Finding the biaxial strain in the (0001) plane that gives BaTiO3 (R3m) a chosen strain normal to the plane

For BaTiO3 (R3m), we search for the biaxial strain in the (0001) plane that gives a strain normal to the plane of 0.9 % within 0.1 %. The calculations use vdW-DF-cx in SIESTA 5.4.2. Only the settings -2.4, -1.2, +1.2 and +2.4 % are open to calculation.

The first run, at -1.2 %, gives 0.4 %.
The value so far is too low. Since a crystal that is stretched in a plane usually gets thinner across it, the next run moves to -2.4 %, which gives 0.9 %.
The value falls within the tolerance, and the search concludes here.